This search asks which share of As replaced by Sb gives TaAsO4 (Pnna) a density of 6.56 g/cm³, to within 0.04 g/cm³. Each step is a MACE-MPA-0 calculation in MACE 0.3.16. Only the settings 0, 25, 50, 75 and 100 % are available for calculation.

At 75 %, the calculation returns 6.95 g/cm³. That is too high, and one run does not show which way to go, so we try 25 %. It gives 6.58 g/cm³. That is within the tolerance, so the search stops here.